Locating the biaxial strain in the (0001) plane that gives TiMnO3 (R3c) a chosen band gap

Calculations with r2SCAN, run in VASP, are used to find the biaxial strain in the (0001) plane at which TiMnO3 (R3c) has a band gap of 1.49 eV to within 0.02 eV. The available settings are limited to -3, -1.5, 0, +1.5 and +3 %.

A first run at 0 % yields 1.63 eV. The value is too high. With only one run the direction is unknown, so a second run follows at +3 %, giving 1.85 eV. From the last two runs, a linear estimate places the target at roughly −1.9 %. The run at −1.5 %, the nearest setting, yields 1.50 eV. That meets the target of 1.49 eV within the tolerance, and the search stops after three runs.